Adjustment of biaxial strain in the (0001) plane to reach the required volume per atom of TiMoN2 (P-3m1)

For TiMoN2 (P-3m1), the biaxial strain in the (0001) plane is varied until the volume per atom equals 9.62 Å³ within 0.01 Å³. Each run is an LDA calculation in SIESTA. The accessible settings are limited to 0, +0.5, +1 and +1.5 %.

A first calculation at 0 % returns 9.48 Å³. Value so far: too low. Known behaviour: stretching a crystal usually gives it more volume. Next setting: +0.5 %, result 9.55 Å³. The last two runs, joined by a straight line, give an estimate of about +1.00 %. The next run is at +1 %, the nearest setting available, and gives 9.62 Å³. The target of 9.62 Å³ is met at +1 %, with 9.62 Å³.